At which pressure does the volume per atom of La2AlGaO6 (R-3) come to 11.09 Å³, within 0.05 Å³? Calculations with MACE-MPA-0 in MACE answer this. The set of permitted settings is 0, 5, 10, 15 and 20 GPa. Runs outside this set are not possible.

Starting at 0 GPa, the calculation gives 11.64 Å³. The current value is too high. Since pressure lowers the volume per atom, the next run uses 5 GPa. It gives 11.34 Å³. A straight line through the last two runs reaches the target at about 9.2 GPa. The nearest available setting is 10 GPa, which gives 11.08 Å³. The result meets the target of 11.09 Å³ within tolerance. The search ends after three runs.

All runs described above are listed below in the order in which they were made.

\begin{tabular}{lr}
\hline
pressure (GPa) & volume per atom (Å³) \\
\hline
0 & 11.64 \\
5 & 11.34 \\
10 & 11.08 \\
\hline
\end{tabular}